### Biaxial strain in the (100) plane as a control on the density of Fe7Ni (Pmmm)

The aim here is to find the biaxial strain in the (100) plane at which Fe7Ni (Pmmm) attains a density of 8.613 g/cm³, to within 0.010 g/cm³. The density is computed with PBEsol in VASP 6.6.1. Calculations are available only at the following settings: -2, -1, 0, +1 and +2 %.

We begin at 0 %, where the calculation yields 8.502 g/cm³. The current value is too low, and the physics offers a clear guide here: stretching a crystal usually lowers its density. Following this, the search turns to -2 %, where the value is 8.608 g/cm³. That result is close enough to the target, so no further runs are needed. In total the search took two runs.